## Mean nearest-neighbour distance of ZnS (P6_3mc) as a function of biaxial strain in the (11-20) plane

This search seeks the biaxial strain in the (11-20) plane at which the mean nearest-neighbour distance of ZnS (P6_3mc) equals 2.3102 Å within 0.0010 Å, computed with PET-OMAD-S in UPET 0.3.1. Calculations are available only at -0.8, 0, +0.8 and +1.6 %.

At 0 %, the result is 2.3197 Å. With the value too high, the next step follows from physics: stretching a crystal usually moves its atoms apart. Hence -0.8 %, giving 2.3100 Å. This is within tolerance, and the search ends.